Identification of a crystal with the required band gap among crystals with the cubic perovskite structure that contain fluorine

The search covers 13 crystals with the cubic perovskite structure that contain fluorine, with a target band gap of 11.450 eV and a tolerance of 0.300 eV. Calculations are made with G0W0@PBE in VASP, one candidate at a time. The crystal structures were relaxed with r2SCAN before these calculations.

For each candidate, the known mean atomic mass is given in the following table.

```
candidate  mean atomic mass (u)
MgAgF3                       38
CsHgF3                       78
RbMgF3                       33
RbCaF3                       37
KCdF3                        42
CsCdF3                       60
CsMgF3                       43
CaTlF3                       60
KMgF3                        24
KCaF3                        27
KZnF3                        32
CsCaF3                       46
CsZnF3                       51
```

The choice is guided by a trend seen in earlier results for crystals with the cubic perovskite structure that contain fluorine: as the mean atomic mass rises, the band gap mostly falls. First, KZnF3 is calculated. Its band gap is 7.577 eV. Since the value is too low, KMgF3 is calculated next for its lower mean atomic mass of 24 u. The result is 11.524 eV. The search among the crystals ends here, since this one fulfils the condition.